The share of Sn replaced by Si at which the lattice parameter c of KSn3P3 (Pnma) attains 19.871 Å, within 0.030 Å, was located by means of PBE calculations in VASP. Runs are available at 0, 33.3, 58.3, 75 and 100 % and at no other settings.

The first run was performed at 100 % and gave 19.197 Å.
The result at the limiting setting was too low, which left a single direction open for the search. The value obtained with 75 % was 19.463 Å.
A linear estimate based on the last two runs places the target near 37 %. We therefore calculated at 33.3 %, the closest available setting, and obtained 19.768 Å.
As the shift was in the right sense but too small, the search continued to 0 %, where the value was 19.877 Å.
The result is within the tolerance, and no further runs were needed. In total the search took four runs.

A complete record of these runs, given in the order in which they were performed, appears in the table below.

| share replaced (%) | c (Å) |
|---|---|
| 100 | 19.197 |
| 75 | 19.463 |
| 33.3 | 19.768 |
| 0 | 19.877 |